Which share of Ta replaced by Nb gives the wanted density for TaGe2 (P6_222)

Target: a density of 7.88 g/cm³ for TaGe2 (P6_222), within 0.20 g/cm³. The setting to vary is the share of Ta replaced by Nb. All runs use PBE in the unnamed plane-wave code. Only 0, 33.3, 66.7 and 100 % can be used. Other settings are not available for runs.

The first run is at 33.3 %. It gives 10.01 g/cm³.

Too high so far. To find the direction, the next run is at 100 %. The result is 8.01 g/cm³. With 8.01 g/cm³ at 100 %, the target of 7.88 g/cm³ is reached. That took two runs.